For Si5Ge4C (Imm2), the share of Si replaced by Sn is varied until the lattice parameter c comes to 5.78 Å within 0.03 Å. Runs use UPET with PET-OMat-S. Each run must use one of the following settings: 0, 40, 60, 80 and 100 %.

Run 1 at 60 %: 5.67 Å.

To find the direction from a result that is too low, a second run is made at 0 %, giving 5.31 Å.

The last two runs give a linear estimate of about 78 %, so the next run is at 80 %, the nearest available setting. It gives 5.76 Å.

The tolerance is met, which completes the search after three runs.